**The band gap of ZrO2 (Pca2_1) as a function of strain along [001] under uniaxial stress**

Goal: a band gap of 4.35 eV for ZrO2 (Pca2_1), within 0.01 eV, by choice of strain along [001] under uniaxial stress. The runs are done with r2SCAN+rVV10 in VASP. The choice of settings is limited to -1.6, -0.8, 0, +0.8 and +1.6 %.

The first run, at 0 %, gives 4.38 eV. The result exceeds the target. A second run at +0.8 % is needed to see the trend, and it yields 4.35 eV. The value is close enough to the target, so the search ends after two runs.